The aim is to find which of 10 crystals that contain potassium has a maximum zone-centre phonon frequency without LO shift of 590 cm⁻¹ to within 30 cm⁻¹. Candidates are taken one at a time and calculated with PBE in VASP 6.6.1. For each candidate, the mean nearest-neighbour distance from earlier calculations is listed here.

| candidate | structure | mean nearest-neighbour distance (Å) |
|---|---|---|
| RbKLa2Te4 | C2/m | 3.3492 |
| KSbN2O8 | R-3 | 1.5578 |
| KNaNbVO6 | Pmmm | 2.0843 |
| KI | CsCl type | 3.7625 |
| K2TaSbO6 | Fm-3m | 2.1733 |
| CsKAu2 | P4/mmm | 3.5421 |
| K2SnAs2S6 | P-3 | 2.4902 |
| CsKF2 | P4/mmm | 2.9116 |
| RbKHgO2 | I4mm | 2.2985 |
| K4SnS4 | P-43m | 2.7933 |

In crystals that contain potassium, as earlier results show, the maximum zone-centre phonon frequency without LO shift mostly decreases as the mean nearest-neighbour distance becomes larger. This served as our guide in the search.

1. For K2SnAs2S6, the first candidate, the calculated maximum zone-centre phonon frequency without LO shift is 383 cm⁻¹.
2. To bring the value up, we take K2TaSbO6, which has a smaller mean nearest-neighbour distance (2.1733 Å). This gives 838 cm⁻¹.
3. A straight-line estimate through the latest two results gives a mean nearest-neighbour distance of about 2.3460 Å. Of the candidates not yet calculated, RbKHgO2 lies nearest, at 2.2985 Å, and yields 589 cm⁻¹.

This crystal therefore meets the requirement, which completes the search after three runs.